The aim is to find the share of As replaced by Sb at which InAs (zinc blende) has a mean nearest-neighbour distance of 2.694 Å, within 0.009 Å. Method: PBE+D3(BJ) in CP2K. Runs are possible only at the following settings: 0, 25, 50, 75 and 100 %.

The first run, at 0 %, gives 2.658 Å. Starting at the extreme setting left a value that is too low. Every remaining setting lies on one side. The next run uses 50 % and gives 2.723 Å. A straight line through the two latest runs points to about 28 %. The run at 25 %, closest to it, gives 2.692 Å. This meets the target of 2.694 Å within the tolerance, and the search ends after three runs.